A density of 6.68 g/cm³, within 0.05 g/cm³, was sought for Bi2Se3 (R-3m) by varying the share of Se replaced by S. All runs were performed with PBE+D3(BJ) in the unnamed code. No settings other than 0, 16.7, 50, 83.3 and 100 % can be used in the calculations.

The calculation at 0 %, the first of the series, gave 7.70 g/cm³. With the first run placed at the end of the range and its value found to be too high, the settings on one side were excluded. The calculation at 50 % followed and gave 7.21 g/cm³. The change was in the correct direction but insufficient. A run at 83.3 %, further along, gave 6.88 g/cm³. The last step went in the right direction but not far enough, so the next run was made further on, at 100 %. It gave 6.69 g/cm³. As this falls within the tolerance, no further settings were examined.